To find the strain along [001] under uniaxial stress at which SiGeO4 (Cmmm) has a minimum direct gap of 2.53 eV (within 0.02 eV), calculations were run with PBE using VASP 6.6.1. Within this data set, results can only be looked up at -1.5, 0, +1.5 and +3 %.

The first run, at 0 %, gives 2.70 eV.
Too high so far. A second point is needed to find the direction, and the run at +1.5 % gives 2.54 eV.
The result is within the tolerance, so the search stops here.